### Finding the biaxial strain in the (0001) plane that gives NiSe (NiAs type) a target strain normal to the plane

For NiSe (NiAs type), I need the biaxial strain in the (0001) plane that brings the strain normal to the plane to 2.10 %, within 0.20 %. The runs use PBE in SIESTA. Runs are possible at -2, -1, +1 and +2 % only.

At -1 % the result is 1.06 %. Current result: too low. Because a crystal that is stretched in a plane usually gets thinner across it, the next setting is -2 %. It gives 2.16 %. This is close enough to 2.10 %. The search ends after two runs.